A target ionisation energy among films with (10-10) faces

We look among 8 films with (10-10) faces for one whose ionisation energy is 6.1 eV, to within 0.1 eV. Each candidate is calculated separately with rSCAN in VASP. Structure relaxation was done separately, with PBEsol.

From earlier calculations, the band gap of each candidate is already known:

```
candidate          crystal structure                    film  band gap (eV)
CdSe(10-10)                 wurtzite                   3.7 Å           2.10
AlN(10-10)                  wurtzite                  13.5 Å           3.13
Al5GaN6(10-10)                     –  9 Å, Al at the surface           3.30
GaAs(10-10)                 wurtzite                  13.8 Å           1.17
YF3(10-10)                     P-3m1                  17.0 Å           7.97
AgCl(10-10)                 wurtzite                  14.6 Å           1.83
Al3GaIn2N6(10-10)                  –  9 Å, In at the surface           1.50
Sc2Al3GaN6(10-10)                  –  9 Å, Sc at the surface           2.38
```

Earlier results on films with (10-10) faces link the two properties. Where the band gap is larger, the ionisation energy is mostly higher as well, and this guides which candidate to try.

1. The first run, for Sc2Al3GaN6(10-10), gives 4.0 eV.
2. The value falls short. A larger band gap should help, so Al5GaN6(10-10), at 3.30 eV. It gives 6.1 eV.

So this is the crystal we were looking for.